**Finding the share of P replaced by Sb at which Ga2BP3 (Cc) reaches a given volume per atom**

Search for the share of P replaced by Sb that brings the volume per atom of Ga2BP3 (Cc) to 19.4 Å³, within 0.4 Å³, using LDA calculations in the unnamed plane-wave code. We are restricted to 0, 33.3, 50, 83.3 and 100 %. Any other setting cannot be run.

The first calculation, at 0 %, comes out at 16.4 Å³.
A value below the target at the end of the range leaves only one direction open. The run with 33.3 % comes next and gives 18.4 Å³.
A straight line through the last two runs reaches the target at about 50 %. Nearest available setting is 50 %, which gives 19.6 Å³.
Inside the tolerance, so search finished. Total: three runs.